**A target band gap among crystals of space group C2/m**

Here's a search through 15 crystals of space group C2/m for a band gap of 0.974 eV (tolerance 0.100 eV). Each band gap is an r2SCAN calculation in VASP 6.6.1, done one candidate at a time. The table below lists the mean nearest-neighbour distance of each candidate, as known from earlier calculations.

```
candidate   mean nearest-neighbour distance (Å)
W7Mo                                       2.73
Hf3Nb3C2N4                                 2.22
Sc5Al3N8                                   2.14
CdCu2SnO4                                  1.92
Ga2S3                                      2.30
InAg                                       2.85
YGaN2                                      2.07
Ti5C2N3                                    2.12
Au3BiS4                                    2.48
SiC                                        1.76
Nb3WO8                                     2.00
LaScO3                                     2.11
Sc2Ti2O7                                   1.88
TiSi3O8                                    1.79
Mg2GeSnO6                                  1.98
```

What helps here is that, in earlier results for crystals of space group C2/m, a larger mean nearest-neighbour distance has mostly come with a smaller band gap. So the mean nearest-neighbour distance can guide which one to check.

First up: YGaN2, with a band gap of 2.018 eV. That's above the target. Next is Hf3Nb3C2N4, whose mean nearest-neighbour distance is larger at 2.22 Å, and it gives 0.000 eV. A straight-line fit to the last two points suggests a mean nearest-neighbour distance of about 2.15 Å. That makes Sc5Al3N8 (2.14 Å) the best remaining pick, and it comes out at 0.893 eV. This one meets the target of 0.974 eV, so the search ends here after three runs.